At which biaxial strain in the (110) plane does the strain normal to the plane of Ca2AuAs (Heusler) come to 2.24 %, within 0.20 %? Calculations with PBEsol in GPAW give the answer. Keep in mind that runs exist for -3, -1.5, +1.5 and +3 % only.

The first run, at +3 %, gives -2.10 %.
The value so far is too low. Since a crystal that is stretched in a plane usually gets thinner across it, the next run moves to -1.5 %, which gives 1.05 %.
A straight line through the last two runs reaches the target at about -3.2 %. The nearest setting available is -3 %, which gives 2.11 %.
That is close enough to the target of 2.24 %, and the search ends after three runs.